For NaScHf2O6 (I-42m), the band gap should be 3.290 eV, within 0.009 eV. Which pressure gives this? optB86b-vdW calculations in VASP are used to find out. The crystal structures were relaxed beforehand with a different method, PBE. We can run the calculation at 0, 4, 8 and 16 GPa only.

The first run is at 0 GPa. It gives 3.111 eV. The first value was too low, and it came from an end setting. Only one direction is open. The next run uses 4 GPa and gives 3.164 eV. Draw a straight line through the last two results. It meets the target near 13.5 GPa. So the next run is at 16 GPa, which gives 3.290 eV. This is within the tolerance of the target value. We stop here after three runs.